The question was which of 14 crystals that contain germanium has a density of 10.86 g/cm³, to within 0.30 g/cm³. I calculated the density for one candidate at a time with PBE in the unnamed plane-wave code.

The table below lists each candidate together with its mean atomic mass, known beforehand.

| candidate | structure | mean atomic mass (u) |
|---|---|---|
| CrMo2Ge6 | I4/mmm | 75.5 |
| Mg2Ge2N | P4mm | 41.6 |
| PdRuGe3 | P4/mmm | 85.1 |
| TiMo2Ge6 | Immm | 75.1 |
| K3Ge | P4/mmm | 47.5 |
| GeAs5 | P6/mmm | 74.5 |
| HgRu2Ge2 | I4/mmm | 109.6 |
| Si4Ge | I4/m | 37.0 |
| WGe5 | P4/mmm | 91.2 |
| Ge2Sn | P6/mmm | 88.0 |
| BeGe2 | P4_2/mmc | 51.4 |
| RbGe4 | Cmmm | 75.2 |
| PtSi3Ge2 | Cmmm | 70.8 |
| W3SiGe | P4/mmm | 130.4 |

Within crystals that contain germanium, earlier results point to a higher density for those with a higher mean atomic mass in most cases, so I used that as a guide.

The search began with TiMo2Ge6, giving 7.96 g/cm³. Too low, so I moved to a crystal with a higher mean atomic mass, namely WGe5 (91.2 u), which gave 6.83 g/cm³. WGe5 went the wrong way, contrary to the rule of thumb, which shows that the mean atomic mass is not the whole story. With the result too low, I turned to W3SiGe, which has a higher mean atomic mass (130.4 u), and obtained 12.73 g/cm³. Going by a straight line through the last two results, the target should lie at a mean atomic mass near 118.0 u. I chose HgRu2Ge2 (109.6 u), the closest of those not yet tried, and got 10.75 g/cm³. This crystal fits the target, so no further candidates needed checking.